This search concerns YSc2InN4 (Pmm2) and its volume per atom. The target is 12.803 Å³, with a tolerance of 0.020 Å³. The setting to vary is the biaxial strain in the (001) plane, and the runs use PBE in GPAW. We can run calculations at the following settings only: 0, +0.8, +1.6 and +2.4 %.

The search starts at +2.4 %. The result is 13.114 Å³.

The last value was too high. It is known that stretching a crystal usually gives it more volume. We therefore try +0.8 %. With this setting the result is 12.803 Å³. The result falls inside the tolerance. The search is complete.